Here the biaxial strain in the (001) plane serves as the setting to be tuned. The goal is a density of 6.172 g/cm³ for Sc2TaNbO8 (I-4), within 0.010 g/cm³, as calculated with MACE-MPA-0+D3(BJ) in MACE. The search is restricted to -3, -2, -1 and 0 %, since runs are possible at these settings alone.

The first run, at -1 %, gives 6.268 g/cm³. The last result was too high. The correction follows from the fact that stretching a crystal usually lowers its density. The next run was made at 0 %. This gave 6.176 g/cm³. The result meets the target of 6.172 g/cm³ within the tolerance. No further run is needed, and the search ends after two runs.